Task: find the biaxial strain in the (001) plane at which Ga2O3 (C2/m) has a band gap of 1.808 eV, within 0.060 eV. The runs use revPBE in GPAW. The crystal structures were relaxed beforehand with a different method, PBEsol. The choice of setting is limited to 0, +1.5, +3 and +4.5 %.

First run: 0 %. Result: 2.361 eV. The first value was too high, and it came from an end setting. Only one direction is open. The next run uses +3 % and gives 1.914 eV. The last step went the right way, but not far enough. The next run is at +4.5 %, further on. It gives 1.636 eV. Settings +3 % and +4.5 % are neighbours. The target 1.808 eV lies between their results. Neither result is close enough. +3 % comes closest, with 1.914 eV. On a straight line between the two, the target is reached at about +3.6 %.